Screening of crystals that contain silicon for a target density

The task was to find which of 12 crystals that contain silicon has a density of 7.24 g/cm³, within 0.10 g/cm³. The density was calculated for one candidate at a time with r2SCAN in VASP.

The table below gives the known mean atomic mass for every candidate.

| candidate | mean atomic mass (u) |
|---|---|
| Si5GeN8 (Cc) | 23.2 |
| Cd2SiGeO6 (P2_1/c) | 42.2 |
| Nb2SiN (Amm2) | 57.0 |
| TiMoSiGe (P-6m2) | 61.1 |
| ZrSi5Ge6 (P3m1) | 55.6 |
| Si3Ge3SnC (Pm) | 54.1 |
| Si2Sn3Pb3 (P3m1) | 129.2 |
| Si5GeSn2C2 (Cm) | 47.4 |
| Zr2Ag2Si3Ge (P-4m2) | 69.4 |
| Y2AlSi2 (Immm) | 52.2 |
| ZrHfMo2Si4 (Pmm2) | 71.7 |
| Mo3Si5C8 (P3m1) | 32.8 |

Earlier results for crystals that contain silicon showed that those with a higher mean atomic mass mostly had a higher density. This trend was used to choose the next candidate.

1. A first calculation for Nb2SiN returned 6.71 g/cm³.
2. With the result too low, the search moved to a higher mean atomic mass: Zr2Ag2Si3Ge (69.4 u), which gave 6.67 g/cm³.
3. For Zr2Ag2Si3Ge, the value went the wrong way despite the mean atomic mass. Other factors evidently played a part, and the search went on. Since the value fell short of the target, ZrHfMo2Si4 was chosen for its higher mean atomic mass of 71.7 u. The result was 7.28 g/cm³.

This crystal satisfied the criterion, and the search was closed.